Which biaxial strain in the (001) plane brings the mean nearest-neighbour distance of TaAlO4 (C2/m) to 1.869 Å, within 0.001 Å, can be answered with PET-MAD-S 1.6+D3(BJ) calculations in UPET 0.3.1, and that is what was done here. Keep in mind that the available settings are limited to -1.5, -0.75, 0, +0.75 and +1.5 %.

The search begins at 0 %, which gives 1.859 Å. Because stretching a crystal usually moves its atoms apart, a result that is too low points toward +0.75 %. Running that setting gives 1.866 Å. The last step went the right way but not far enough, so the next run is further on at +1.5 %, giving 1.869 Å. This is close enough to the target of 1.869 Å, and the search ends after three runs.